# Determination of the biaxial strain in the plane normal to [111] that yields a prescribed band gap in BaTiO3 (cubic perovskite)

A sequence of runs with PBEsol in the unnamed code is carried out to identify the biaxial strain in the plane normal to [111] at which the band gap of BaTiO3 (cubic perovskite) equals 1.69 eV within 0.01 eV. The settings considered here are restricted to 0, +0.5, +1, +1.5, +2 and +2.5 %.

At 0 %, a value of 1.82 eV is obtained. The first calculation used the setting at one end of the range and gave a value above the target. The search was accordingly restricted to the remaining side, where +1.5 % yielded 1.69 eV. The target is thus reached within the tolerance, and the search was completed after two runs.